The aim of this numerical experiment is to find the thickness of a film with (110) faces at which the density of states near the Fermi level of Al2CoRu (Heusler) reaches 1.012 states/eV per atom, within 0.040 states/eV per atom, using PBE calculations in GPAW 26.7.0. Within the present set of calculations, the setting can take only the values 4.2, 6.2, 8.3 and 10.4 Å, and values in between are not accessible.

The search opens with a run at 4.2 Å, which gives 1.627 states/eV per atom. With the first run placed at the outermost setting and its result above the target, every remaining candidate lies on one side. The next step is 6.2 Å, and it gives 1.035 states/eV per atom. The search thus ends at 6.2 Å, where the value of 1.035 states/eV per atom agrees with the target within the tolerance. It took two runs.